# The estimated Vickers hardness of crystals that contain aluminium: a search for a given value

This search aimed to find, among 10 crystals that contain aluminium, one whose estimated Vickers hardness came within 0.2 GPa of 7.1 GPa. Each candidate was calculated in turn with r2SCAN+D3(BJ) using GPAW 26.7.0. Before the search, the volume per atom of every candidate was available from earlier work, and these values were tabulated as follows.

```
candidate  structure  volume per atom (Å³)
AlGaInSb3       P3m1                30.539
AlAs        wurtzite                22.648
AlIn3Sb4        Pmm2                32.960
AlGaSbAs        Pmm2                25.520
AlBAs2           R3m                18.093
AlGaInP3        P3m1                21.911
AlGa2As3       I-4m2                22.611
AlGa2P3        I-4m2                20.321
AlGaSbP         Pmm2                24.189
AlGa2Sb3       I-4m2                28.501
```

In selecting candidates, I relied on the trend found earlier for crystals that contain aluminium: those with a larger volume per atom mostly showed a lower estimated Vickers hardness.

1. The first candidate was AlBAs2, whose estimated Vickers hardness came out as 9.9 GPa.
2. As the result lay above the target, AlGaSbAs was taken next for its larger volume per atom of 25.520 Å³, and it gave 5.9 GPa.
3. A straight line through the last two results gave about 23.292 Å³ for the volume per atom at the target. The candidate left closest to this was AlAs, at 22.648 Å³, and it gave 6.6 GPa.
4. A straight line through the last two results placed the target at a volume per atom of about 20.597 Å³. Of the remaining candidates, AlGa2P3 came nearest, with 20.321 Å³, and gave 8.3 GPa.
5. Based on a linear estimate from the last two results, the target corresponded to a volume per atom of about 21.964 Å³. Next came AlGaInP3, the nearest remaining candidate (21.911 Å³), which gave 6.9 GPa.

This was the crystal that had been sought, and the search ended there.